Among 14 crystals that contain tellurium, we look for a minimum direct gap of 2.0 eV, give or take 0.1 eV. The candidates are calculated one after another using r2SCAN in VASP. Before these calculations, all structures had been relaxed with PBEsol.

The table below gives the known mean atomic mass of each candidate.

| candidate | structure | mean atomic mass (u) |
|---|---|---|
| Sc2TeO6 | R-3 | 34.8 |
| Zn4Te2SeS | Amm2 | 78.5 |
| ZnBeTeSe | P3m1 | 70.2 |
| Mg2CdHgTe4 | Cm | 109.0 |
| Bi2TeO2 | I4/mmm | 115.5 |
| CaTe | rock salt | 83.8 |
| TlBiTeSe | R3m | 155.0 |
| Cd5Te4Se | I-4 | 115.1 |
| Ge2TeSe | R3m | 88.0 |
| Tl2HgSiTe4 | I-42m | 143.5 |
| CdPb2Te3 | P-3m1 | 151.6 |
| Zn6TeSe3S2 | P3m1 | 68.4 |
| BaTeO4 | F-43m | 54.8 |
| MgZn2Te3 | P3m1 | 89.6 |

We let earlier results for crystals that contain tellurium guide the choice. In those, the ones with a higher mean atomic mass mostly have a smaller minimum direct gap.

For TlBiTeSe, the first candidate, we obtain 0.4 eV. That is too low, so the next candidate should have a lower mean atomic mass: MgZn2Te3, with 89.6 u. It gives 2.0 eV. With this result within the tolerance, we have found our crystal after two runs in total.